Screening crystals of space group Pm that contain phosphorus for a target band gap

Question: which of 13 crystals of space group Pm that contain phosphorus has a band gap of 2.34 eV, within 0.03 eV? The band gap is calculated for one candidate at a time with PBE0@PBE in GPAW. Structures used here had been relaxed beforehand with PBE. Known values of mean atomic mass for all candidates are given in the following table.

| candidate | mean atomic mass (u) |
|---|---|
| Zr2As3PS12 | 45.7 |
| AlIn3As2P2 | 72.9 |
| K4Si7Sn5P12 | 47.1 |
| AlGaIn2As2P2 | 67.3 |
| K4Si9Sn3P12 | 40.6 |
| AlBP2 | 24.9 |
| AlGa2InAs2P2 | 61.6 |
| Ga3InP4 | 56.0 |
| AlGa3As2P2 | 56.0 |
| AlGa5As3P3 | 57.8 |
| Ga8As3P5 | 58.6 |
| Al2GaInP4 | 45.3 |
| Al8As3P5 | 37.2 |

Earlier results for crystals of space group Pm that contain phosphorus show that those with a higher mean atomic mass mostly have a smaller band gap. This guides the choice of candidates.

Run 1: AlGaIn2As2P2, with 1.81 eV.

That is too low, so a crystal with a lower mean atomic mass is next: K4Si7Sn5P12, with a mean atomic mass of 47.1 u. It gives 2.46 eV.

Next, Ga3InP4, picked for its higher mean atomic mass of 56.0 u because the last value was too high. It returns 2.35 eV.

Target of 2.34 eV met. This crystal is the one the search was after.